## Tuning the minimum direct gap of YbTe (rock salt) by varying the thickness of a film with (001) faces

The question was at which thickness of a film with (001) faces YbTe (rock salt) would have a minimum direct gap of 1.871 eV, to within 0.020 eV. Calculations with r2SCAN+D4 in VASP were used to answer it. For the geometry, structures that had previously been relaxed with r2SCAN were used. Runs were possible only at the settings 6.2, 9.3, 12.5 and 15.6 Å, so the calculations were limited to these values.

At 9.3 Å, the first calculation gave 2.006 eV. The value was above the target. Since one run could not show the direction, a second run was made at 12.5 Å, which gave 1.942 eV. The last step had gone in the right direction but not far enough, so the next run was at 15.6 Å, further on. This gave 1.868 eV. As this was close enough to 1.871 eV, the search was finished.